Finding the right strain along [100] under uniaxial stress for a chosen mean nearest-neighbour distance in SiGeSn (Imm2)

We set out to find which strain along [100] under uniaxial stress gives SiGeSn (Imm2) a mean nearest-neighbour distance of 2.5096 Å, within 0.0008 Å, by calculating with PBEsol in GPAW. The calculations can only be run at a fixed set of settings, however: 0, +1, +2 and +3 %.

We begin at 0 %, which yields 2.4945 Å. At this point the value is too low. It is well established that stretching a crystal usually moves its atoms apart, so +1 % is the sensible next step. It gives 2.4995 Å.

If the last two results are joined by a straight line, the target lies at about +3.0 %. The nearest setting available, +3 %, gives 2.5099 Å. The result is within the tolerance, so the search finishes after three runs.